### Share of P replaced by As as a control on the maximum zone-centre vibration frequency of AlP (R-3m)

Which share of P replaced by As gives AlP (R-3m) a maximum zone-centre vibration frequency of 408.05 cm⁻¹, within 3.00 cm⁻¹, is the question here, and calculations with PET-OMAD-S in UPET 0.3.1 settle it. We restrict the runs to 0, 25, 50, 75 and 100 %, and no intermediate settings are computed.

At 25 %, the first calculation yields 436.86 cm⁻¹. The value lies above the target. One run alone does not reveal the direction, so we try 75 % next and obtain 395.88 cm⁻¹. The two most recent runs define a straight line that meets the target at about 60 %. The run at 50 %, the nearest available setting, gives 408.82 cm⁻¹. This is within the tolerance of the target value, so the search ends.